## Selection of crystals of space group Pm that contain boron by formation energy

The search seeks, among 11 crystals of space group Pm that contain boron, one with a formation energy of -0.252 eV/atom to within 0.050 eV/atom, calculating each candidate in turn with PBE in GPAW 26.7.0.

The candidates, with their known mean atomic mass:

| candidate | mean atomic mass (u) |
|---|---|
| AuB3P3 | 46.0 |
| AuB3As3 | 64.9 |
| FeCo2NiB4 | 34.5 |
| MnFe2CoB4 | 33.6 |
| Mg6Al3BS12 | 28.3 |
| ScIn2BN4 | 42.7 |
| Fe3OsB4 | 50.1 |
| AuB3Sb3 | 85.0 |
| Ti3NbB4 | 35.0 |
| FeCo3B4 | 34.5 |
| In2BSb2As | 93.1 |

Earlier results for crystals of space group Pm that contain boron show that those with a higher mean atomic mass mostly have a higher formation energy, which guides the choice of candidates.

1. FeCo2NiB4 is taken first and gives -0.355 eV/atom.
2. To raise the result, Ti3NbB4, with a higher mean atomic mass of 35.0 u, is calculated next: -0.832 eV/atom.
3. With Ti3NbB4 the result moved away from the target, so mean atomic mass is an imperfect guide. Since the value is too low, AuB3As3 follows, with its higher mean atomic mass of 64.9 u. The result is 0.408 eV/atom.
4. From the last two results, a linear estimate gives a mean atomic mass of about 49.0 u. The closest candidate left is Fe3OsB4 (50.1 u), which gives -0.251 eV/atom.

This crystal is therefore the one sought, and the search ends.